### Maximum zone-centre phonon frequency without LO shift across crystals of space group P-3m1: locating a match

Here 13 crystals of space group P-3m1 are searched for a maximum zone-centre phonon frequency without LO shift of 692.90 cm⁻¹, within 30.00 cm⁻¹. PBE runs in VASP 6.6.1 take them one after another. For each candidate, earlier calculations have already given the bulk modulus:

| candidate | bulk modulus (GPa) |
|---|---|
| Ag3IBr2 | 37 |
| AlInCu2Se4 | 52 |
| CsKI2 | 9 |
| ZnPtSn2 | 72 |
| SrMg2P2 | 54 |
| CeCuSnH | 76 |
| CoAuAs2 | 110 |
| LuScAl2O6 | 187 |
| SrMg2N2 | 93 |
| SiSn | 50 |
| BaNa2S2 | 34 |
| NaLiNb2O4 | 152 |
| NiPdBi2 | 92 |

Earlier results for crystals of space group P-3m1 show that a higher bulk modulus mostly goes with a higher maximum zone-centre phonon frequency without LO shift. This guides the choice.

First up: ZnPtSn2. Result: 204.62 cm⁻¹. Below target, so NaLiNb2O4 is chosen for its higher bulk modulus of 152 GPa. It yields 675.81 cm⁻¹. That matches 692.90 cm⁻¹ within the tolerance, so this is the crystal.